At which biaxial strain in the (001) plane does the band gap of Ga3Fe (P4_2/mnm) come to 0.342 eV, within 0.005 eV? We answer this with calculations using PBE in CP2K. Only the settings -1.5, 0, +1.5 and +3 % were available for the calculations.

We start at -1.5 %, which gives 0.447 eV. Our first run used the outermost setting there is, and the value it gave is too high. That leaves just one side to explore, so we move on to 0 %, which yields 0.445 eV. We are closer, but not there yet, so we continue in the same direction to +1.5 %, which gives 0.409 eV. Going by a straight line through the last two runs, the target lies at about +4.3 %. So the next run is at +3 %, the nearest possible setting, which gives 0.342 eV. Since the result now agrees with the target within the tolerance, no further runs are needed.